We search 9 crystals that contain palladium for a longitudinal speed of sound of 4.8 km/s, within 0.1 km/s. Each candidate is calculated in turn with MACE-MPA-0 in MACE.

The following table gives the volume per atom of every candidate. The values come from earlier calculations.

| candidate | volume per atom (Å³) |
|---|---|
| LiPd (CsCl type) | 13.47 |
| Fe2Co3Ni2Pd (Pmm2) | 11.93 |
| InAuPdSn (P3m1) | 22.00 |
| K2Pd3Te4 (Fddd) | 30.57 |
| Zr3TiPd4Sn4 (P-43m) | 21.28 |
| MnFePd2 (Pmmm) | 14.54 |
| Co2NiPd (P2_1/m) | 12.25 |
| BaPdSiGe2 (I4mm) | 21.67 |
| Ni2PdPt3Si3 (Amm2) | 13.81 |

Earlier results for crystals that contain palladium show that those with a larger volume per atom mostly have a lower longitudinal speed of sound. This guides the choice.

We start with LiPd, which gives 3.8 km/s. The value is below the target, so we pick a smaller volume per atom. Fe2Co3Ni2Pd has 11.93 Å³ and gives 5.8 km/s. Linear estimate: a volume per atom of about 12.70 Å³. Nearest candidate left: Co2NiPd, with 12.25 Å³. Result: 5.5 km/s. The search stopped after three runs. According to the results and the search rule, the wanted volume per atom lies between 12.25 Å³ and 13.47 Å³. No untried candidate has a volume per atom in this range. The closest result was 5.5 km/s, for Co2NiPd.